Using LDA in GPAW, I compute the elastic constant C12 of one candidate after another among 13 crystals that contain rhodium until one is at 139 GPa to within 4 GPa. From earlier calculations I already have the volume per atom of each candidate:

| candidate | structure | volume per atom (Å³) |
|---|---|---|
| AlRh | CsCl type | 12.93 |
| TaRh3 | Cu3Au type | 13.99 |
| FeRh | CsCl type | 12.65 |
| ScRhSe | half-Heusler | 17.67 |
| ScRhS | half-Heusler | 16.35 |
| NbRhIr2 | P4/mmm | 14.19 |
| LiMgRhSn | F-43m | 15.51 |
| TiRhAs | half-Heusler | 16.16 |
| VRh3 | Cu3Au type | 13.01 |
| HfRhAs | half-Heusler | 17.78 |
| NbRh | P4/mmm | 15.00 |
| TiRh3 | Cu3Au type | 13.46 |
| ZrRhAs | half-Heusler | 17.95 |

From what I have seen before for crystals that contain rhodium, the elastic constant C12 tends to fall as the volume per atom rises. I pick candidates on that basis.

1. The first candidate is LiMgRhSn, and its elastic constant C12 comes out as 89 GPa.
2. To bring the value up I chose TiRh3, whose volume per atom of 13.46 Å³ is smaller. Its result is 209 GPa.
3. By a straight line through the last two points, the target lies at a volume per atom of about 14.66 Å³. Of the candidates left, NbRh is closest with 15.00 Å³. It gives 140 GPa.

That matches 139 GPa within tolerance, so I have my crystal.